Search over pressure for a prescribed density of states near the Fermi level of Ca (fcc)

This search determines the pressure that brings the density of states near the Fermi level of Ca (fcc) to 1.21 states/eV per atom, within 0.01 states/eV per atom. Calculations use PBEsol and are performed in the unnamed plane-wave code. Runs are available only at the following settings: 0, 0.5, 1 and 2 GPa.

At 0 GPa, the calculated value is 1.25 states/eV per atom.

The first run used a setting at one end of the available range and gave a value above the target. Only settings on one side remain. The next run uses 1 GPa and gives 1.20 states/eV per atom. The search is terminated: the tolerance is satisfied after two runs.